# Searching among crystals of three elements for a given maximum zone-centre phonon frequency without LO shift

Which of 9 crystals of three elements has a maximum zone-centre phonon frequency without LO shift of 665.65 cm⁻¹, within 20.00 cm⁻¹? We calculate the maximum zone-centre phonon frequency without LO shift for one candidate at a time, using PBEsol in VASP. We start from values found in earlier calculations. The following table gives the mean nearest-neighbour distance for each candidate.

```
candidate,mean nearest-neighbour distance (Å)
Cu2BrCl (Pmc2_1),2.3153
MgSiAs2 (I-42d),2.4250
CdGeO3 (R-3),1.9573
Mg2SiO4 (I-42d),1.7419
KNa2Sb (Heusler),3.3283
Al4PN3 (R3m),1.9459
MgAuSn (half-Heusler),2.7782
SrRu2As2 (I4/mmm),2.5942
AlCoPt (half-Heusler),2.4887
```

Among crystals of three elements, a larger mean nearest-neighbour distance has mostly gone with a lower maximum zone-centre phonon frequency without LO shift in earlier results. This helps us decide which candidate to try.

The search opens with Mg2SiO4, whose maximum zone-centre phonon frequency without LO shift turns out to be 934.60 cm⁻¹.

We are above the target, so the next crystal should have a larger mean nearest-neighbour distance. MgSiAs2 fits, with 2.4250 Å, and gives 389.24 cm⁻¹.

The last two results define a straight line. It reaches the target at a mean nearest-neighbour distance of roughly 2.0788 Å, so we take CdGeO3, with 1.9573 Å. The result is 671.06 cm⁻¹.

That is close enough to 665.65 cm⁻¹, and the search ends with this crystal.